We wish to identify which of 8 crystals of space group P6/mmm comes within 0.300 g/cm³ of a density of 5.691 g/cm³. Each candidate is calculated separately in the unnamed plane-wave code with r2SCAN. The table below gives the mean atomic mass of each candidate, which is known in advance.

```
candidate  mean atomic mass (u)
LaAg2                    118.22
BaSi2                     64.50
MoO3                      35.99
LuRh3B2                   84.22
NaAu2                    138.98
ZrCo3B2                   48.27
RbAu5                    178.39
YSi2                      48.36
```

Among crystals of space group P6/mmm, a higher mean atomic mass has mostly gone together with a higher density in earlier results. This helps us decide which candidate to try next.

We begin with LuRh3B2. Its density comes out as 10.872 g/cm³. The result lies above the target. We therefore turn to MoO3, which has a lower mean atomic mass of 35.99 u, and obtain 4.017 g/cm³. Assuming a straight line through the two most recent points, the target should correspond to a mean atomic mass of about 47.77 u. We therefore calculate ZrCo3B2, whose mean atomic mass of 48.27 u is closest, and obtain 7.902 g/cm³. In summary, the search closes without a result. The results so far and the guiding rule point to a mean atomic mass between 35.99 u and 48.27 u, but no untried candidate lies in that range. Across three runs, the closest value was 4.017 g/cm³, obtained for MoO3.